Among 11 crystals of space group Ibam, the search looks for one whose band gap on the k-point mesh comes to 1.08 eV, give or take 0.06 eV, calculating candidates one by one with r2SCAN in VASP. Before these calculations, the crystal structures had been relaxed with a different method, PBE+U. Gaps under 0.1 eV are given as zero.

The table below lists the mean atomic mass of each candidate, which is already known.

```json
[
  {"candidate": "Rb2Li3VO4", "mean atomic mass (u)": 30.67},
  {"candidate": "Cs2FeCu3O4", "mean atomic mass (u)": 57.63},
  {"candidate": "Cs2Li3VO4", "mean atomic mass (u)": 40.16},
  {"candidate": "Cs2FeO2", "mean atomic mass (u)": 70.73},
  {"candidate": "Cs2FeAg3O4", "mean atomic mass (u)": 70.93},
  {"candidate": "K2MnO2", "mean atomic mass (u)": 33.03},
  {"candidate": "Rb2Li3FeO4", "mean atomic mass (u)": 31.16},
  {"candidate": "Cs2Li3FeO4", "mean atomic mass (u)": 40.65},
  {"candidate": "Rb2CrAg3O4", "mean atomic mass (u)": 61.05},
  {"candidate": "Cs2Li3MnO4", "mean atomic mass (u)": 40.56},
  {"candidate": "Cs2MnO2", "mean atomic mass (u)": 70.55}
]
```

For crystals of space group Ibam, previous calculations show that those with a higher mean atomic mass usually have a smaller band gap on the k-point mesh, and the search makes use of this trend. The first candidate is Rb2CrAg3O4, and its band gap on the k-point mesh comes out at 0.00 eV. Being too low, the result points towards a lower mean atomic mass, so K2MnO2 is tried next. Its mean atomic mass is 33.03 u, and it yields 1.28 eV. On a linear estimate from the last two results, the target lies at a mean atomic mass near 37.41 u. Cs2Li3VO4, with 40.16 u, is the closest of the remaining crystals and gives 1.07 eV. This result is close enough to the target of 1.08 eV, which makes this crystal the one sought.